The task was to determine at which pressure TaB2 (P6/mmm) has a lattice parameter c of 3.306 Å to within 0.001 Å. I answered it with PBE runs in SIESTA. The available settings are limited to 0, 2, 4 and 6 GPa, and I have no runs at any other value.

I started at 6 GPa and obtained 3.290 Å.

The last value was too low. Because pressure usually shortens the lattice parameters, I chose 2 GPa for the next run, and it gave 3.306 Å.

The result lies within the tolerance of the target, so no further runs are needed.